The task is to find which of 12 crystals that contain aluminium has a band gap of 3.97 eV, within 0.10 eV. The band gap is calculated for one candidate at a time with HSE03 in VASP 6.6.1. Geometries were taken from a prior relaxation with PBEsol. The following table lists the mean atomic mass, already known, for each candidate.

| candidate | structure | mean atomic mass (u) |
|---|---|---|
| AlGa3As2P2 | Cm | 55.99 |
| AlH3 | Pnnm | 7.50 |
| AlBSb2 | P3m1 | 70.33 |
| Al2In3P5 | I-4m2 | 55.33 |
| AlIn2P3 | P3m1 | 58.26 |
| AlSn3N | Pm-3m | 79.42 |
| YScAlN3 | P3m1 | 33.81 |
| YSc3AlN5 | R3m | 32.08 |
| AlInCu2O4 | P-3m1 | 41.61 |
| AlIn2Sb3 | P3m1 | 103.65 |
| AlInSe2 | Pmn2_1 | 74.94 |
| Ga3AlN4 | R-3m | 36.52 |

Within crystals that contain aluminium, earlier results associate a higher mean atomic mass mostly with a smaller band gap, which guides the choice.

The first candidate is AlIn2P3, with a calculated band gap of 1.91 eV. As the result lies below the target, AlH3 is chosen next for its lower mean atomic mass of 7.50 u. It yields 4.01 eV. The value is within the tolerance of the target, so this is the crystal that was looked for, and two runs were needed.